Searching among crystals of space group I4/mmm for a target maximum zone-centre phonon frequency without LO shift

Which of 8 crystals of space group I4/mmm has a maximum zone-centre phonon frequency without LO shift of 350.78 cm⁻¹, within 8.00 cm⁻¹? The maximum zone-centre phonon frequency without LO shift is calculated for one candidate at a time, with PBEsol in Quantum ESPRESSO. Values of the volume per atom from earlier calculations are available for all candidates and are listed below.

```
candidate    volume per atom (Å³)
TiAl3                       15.54
Sr4Sb2O                     29.63
YAg2                        20.49
CaAu2Si2                    18.50
W2Mo                        15.55
Rb2SnBr4Cl2                 31.87
TaAl3                       15.59
Li3PO4                       7.56
```

Earlier results for crystals of space group I4/mmm show that those with a larger volume per atom mostly have a lower maximum zone-centre phonon frequency without LO shift. This guides the choice of the next candidate.

1. The first candidate is YAg2, and its maximum zone-centre phonon frequency without LO shift comes out as 176.10 cm⁻¹.
2. This is too low, so a crystal with a smaller volume per atom is chosen next: W2Mo, with a volume per atom of 15.55 Å³. It gives 250.13 cm⁻¹.
3. A linear estimate from the last two results suggests a volume per atom of about 8.83 Å³. The closest remaining candidate is Li3PO4, at 7.56 Å³, which yields 976.45 cm⁻¹.
4. A straight line through the last two results puts the target at a volume per atom of about 14.44 Å³. Of the remaining candidates, TiAl3 comes nearest (15.54 Å³), and it gives 351.38 cm⁻¹.

This agrees with the target of 350.78 cm⁻¹ within the tolerance, which identifies the crystal sought after four runs.